**Selecting one of the crystals that contain lead by its bulk modulus**

The search looks among 10 crystals that contain lead for one with a bulk modulus of 104.54 GPa, within 3.00 GPa. Each candidate is calculated in turn with MACE-MPA-0 in MACE.

For each candidate, the mean nearest-neighbour distance was calculated earlier. These values appear below.

| candidate | mean nearest-neighbour distance (Å) |
|---|---|
| GePb6C5 (P31m) | 2.34 |
| Zr3Sn2Pb5O15 (R3m) | 2.14 |
| Pb6SeS5 (P-3m1) | 3.02 |
| V4ZnPbC2 (P-6m2) | 2.24 |
| Ge4Pb (I-4m2) | 2.55 |
| SnPb3C4 (P3m1) | 2.26 |
| TaPb2BiO6 (Pmna) | 2.18 |
| LuTaPb2O6 (R3) | 2.12 |
| Ti6GaPb (Pm-3) | 2.62 |
| Sc3PbB (Pm-3m) | 2.54 |

For crystals that contain lead, earlier results link a larger mean nearest-neighbour distance with a lower bulk modulus in most cases. The choice of the next candidate followed this rule.

1. The search starts with SnPb3C4. The result is 87.17 GPa.
2. This falls short of the target. LuTaPb2O6 is chosen next, since its mean nearest-neighbour distance of 2.12 Å is smaller. The result is 110.63 GPa.
3. The result is too high. The next crystal, TaPb2BiO6, has a larger mean nearest-neighbour distance of 2.18 Å. It yields 105.59 GPa.

The crystal meets the condition. The search took three runs.